At which pressure does the lattice parameter a of GaInSb2 (R3m) reach 4.350 Å, within 0.005 Å? This section answers the question with PET-OMAD-S+D3(BJ) calculations in UPET. Keep in mind that the settings are fixed in advance. Only 0, 1, 2 and 4 GPa can be used.

A first calculation at 1 GPa yields 4.377 Å. At this point the value is too high. It is known that pressure usually shortens the lattice parameters, so the search moves to 2 GPa. The result there is 4.350 Å. That is close enough to 4.350 Å, and no further runs are needed.